The aim was to find which of 11 crystals that contain aluminium has a formation energy of -1.2933 eV/atom to within 0.0500 eV/atom. Candidates were calculated one after another with UPET 0.3.1 at the PET-OMAD-S level.

The following table lists the candidates together with their volume per atom, taken from earlier calculations.

| candidate | structure | volume per atom (Å³) |
|---|---|---|
| AlInCdSe4 | I-4 | 26.47 |
| Al2CdTe2Se2 | Ama2 | 28.61 |
| Al2In2Sb3N | R3m | 26.33 |
| TiNbAl4CuRu | P-4m2 | 14.76 |
| LuAlSn | Imma | 21.88 |
| GaAl3N4 | Cm | 10.70 |
| Al3Ga3Sb2As4 | Pm | 24.77 |
| AlGa2Sb3 | P6_3mc | 28.71 |
| AlGa4In3As8 | Pm | 24.72 |
| MgHfAl4N6 | Cm | 11.44 |
| Al2In2As3P | Amm2 | 24.71 |

For crystals that contain aluminium, earlier results indicate that the formation energy is mostly higher when the volume per atom is larger. This relation was applied in selecting the candidates. The first candidate was Al3Ga3Sb2As4, for which a formation energy of -0.2560 eV/atom was obtained. Since the value exceeded the target, GaAl3N4, with a smaller volume per atom of 10.70 Å³, was calculated next, yielding -1.2700 eV/atom. This crystal matches the target of -1.2933 eV/atom within the tolerance and was accordingly taken as the result of the search.